The question here is which share of Al replaced by Ga gives AlBPN (P-6m2) a lattice parameter c of 6.705 Å, within 0.005 Å. I calculated it with LDA in CP2K 2026.2. I have 0, 33.3, 66.7 and 100 % to choose from when setting up runs, and nothing in between.

I began with 33.3 % and got 6.650 Å. Too low so far. With only one point the direction is unclear, so the second run is at 100 %, giving 6.706 Å. That is within the tolerance, so the search ends here. If I interpolate between runs, the setting for exactly 6.705 Å is about 98.8 %.